The strain normal to the plane of Si (diamond) should reach -0.425 %, within 0.100 %. The biaxial strain in the (111) plane needed for this is found by r2SCAN calculations in VASP 6.6.1. The available settings are limited to -2.4, -1.2, +1.2 and +2.4 %.

The first run, at -1.2 %, gives 0.507 %. The result so far is too high. The search continues on the side indicated by the fact that a crystal that is stretched in a plane usually gets thinner across it, with +1.2 % giving -0.475 %. This satisfies the target within tolerance, and the search ends. An interpolation between runs gives about +1.08 % for exactly -0.425 %.